**Adjustment of pressure to reach a target maximum atomic spin moment in InCo4Bi (P-6m2)**

The search concerns InCo4Bi (P-6m2) and asks which pressure brings its maximum atomic spin moment to 0.988 μB, within 0.030 μB. The answer is obtained from PBEsol calculations in GPAW 26.7.0. Calculations are available only at 0, 3, 6 and 12 GPa.

A first calculation at 0 GPa yields 1.307 μB. A value that is too high at the very edge of the range leaves only one direction open. Accordingly, 6 GPa is tried next, with a result of 1.049 μB. The change was in the right direction, though insufficient. Continuing further, a run at 12 GPa gives 0.901 μB. The results for 6 GPa and 12 GPa, two neighbouring settings, enclose the target of 0.988 μB, and no setting between them is available. Neither result is within the tolerance. The closer one is 6 GPa, with 1.049 μB, and a straight-line estimate reaches the target at about 8.5 GPa.

All runs are listed in the following table in the order of their execution.

| pressure (GPa) | max. spin moment of an atom (μB) |
|---|---|
| 0 | 1.307 |
| 6 | 1.049 |
| 12 | 0.901 |